The task is to find the pressure that gives NbSe2 (P6_3/mmc) a product of resistivity and mean free path of 15.096 ×10⁻¹⁶ Ω m². The result may differ from the target by 0.020 ×10⁻¹⁶ Ω m². Each run uses PBE+D3(BJ) in VASP. We can run calculations at the following settings only: 0, 1, 2 and 3 GPa.

At 0 GPa, the first run gives 14.739 ×10⁻¹⁶ Ω m².

The first run was made at a setting at one end of the range, and its value was too low, so only settings on one side remain. The next run therefore uses 1 GPa, which gives 14.759 ×10⁻¹⁶ Ω m².

The change was in the right direction. It was too small. A run further on, at 2 GPa, gives 14.778 ×10⁻¹⁶ Ω m².

The direction was right, but the step was too short. We go further, to 3 GPa. This gives 15.107 ×10⁻¹⁶ Ω m².

The result lies within the tolerance. The search took four runs in total.

Between the runs, the value would be exactly 15.096 ×10⁻¹⁶ Ω m² at about 2.97 GPa, by interpolation.